The question is which of 10 crystals of space group C2/m has a mean nearest-neighbour distance of 2.768 Å, within 0.040 Å. The mean nearest-neighbour distance is calculated with LDA in GPAW, for one candidate at a time. The candidates and their known values of mean atomic mass are shown below.

| candidate | mean atomic mass (u) |
|---|---|
| TiNbAl6 | 37.83 |
| Mg3Sb2 | 63.29 |
| ZrTiN2 | 41.78 |
| Zr5Te2Se2 | 96.58 |
| HfPbH6 | 48.97 |
| WMo3N2 | 83.28 |
| Pb4Te2SeS | 149.38 |
| Al2O3 | 20.39 |
| Na3Lu2YS6 | 58.35 |
| Mn2P2O7 | 25.80 |

The choice is guided by earlier results. For crystals of space group C2/m, those with a higher mean atomic mass mostly show a larger mean nearest-neighbour distance.

First, Pb4Te2SeS is calculated. The result is 3.013 Å. Since this is too high, Zr5Te2Se2 is chosen next. Its mean atomic mass, 96.58 u, is lower. It gives 2.761 Å. This is the crystal that was looked for. The search ends here.